For In2Si2O7 (C2/m), the pressure is varied until the density comes to 5.338 g/cm³, within 0.020 g/cm³. The calculations use PBEsol in VASP. No settings other than 0, 3, 6 and 12 GPa can be run.

Run 1, at 3 GPa: 5.073 g/cm³. Value too low. The correction follows from the fact that pressure raises the density, so 12 GPa is run next and gives 5.335 g/cm³. That meets the target of 5.338 g/cm³. Search complete.